Matching a wanted effective electron mass across crystals of three elements

Goal: an effective electron mass of 0.967 mₑ, within 0.060 mₑ, among 14 crystals of three elements. Candidates are calculated singly with PBEsol in GPAW.

Previous calculations supply the minimum direct gap for all candidates. They are collected in the following table.

| candidate | structure | minimum direct gap (eV) |
|---|---|---|
| Mg5Cd3S8 | Cmm2 | 2.22 |
| Zn2TeS | P-4m2 | 0.91 |
| GeSn3O8 | C2/m | 0.90 |
| Mg3Te2Se | P-3m1 | 1.47 |
| ScTaO4 | C2/m | 4.07 |
| Al2SbAs | P-4m2 | 0.65 |
| KBrO4 | I4_1/a | 3.12 |
| CsCdP | P4/nmm | 0.42 |
| BaLiBi | P6_3/mmc | 0.56 |
| SiCO4 | P6_3mc | 5.83 |
| ZnGa2Te4 | I-4 | 1.12 |
| Sb3AsS3 | R3m | 1.82 |
| TiCoAs | half-Heusler | 2.10 |
| AlBO3 | R-3c | 5.91 |

Earlier results hold a useful trend for crystals of three elements. Their effective electron masses mostly rise with their minimum direct gaps, so a larger minimum direct gap points to a larger effective electron mass, and this guides the choice.

Starting with SiCO4, the effective electron mass comes out as 0.631 mₑ. The result is too low. With a larger minimum direct gap of 5.91 eV, AlBO3 is next and gives 0.907 mₑ. That meets the tolerance. The search ends here after two runs.